**Finding the strain along [0001] under uniaxial stress at which CrAgS2 (R3m) reaches a target uniaxial stress**

The uniaxial stress of CrAgS2 (R3m) should come to −1.068 GPa, within 0.200 GPa. Calculations in GPAW 26.7.0 with PBE show at which strain along [0001] under uniaxial stress this happens. Runs are possible only at -2, -1, +1 and +2 %.

Starting at +2 %, the calculation returns 2.261 GPa. The value so far is too high. Since more stretching needs more tensile stress, the next run uses −1 %. It gives −1.172 GPa. That is within the tolerance. The search ends after two runs. Interpolation between the runs gives about −0.91 % for exactly −1.068 GPa.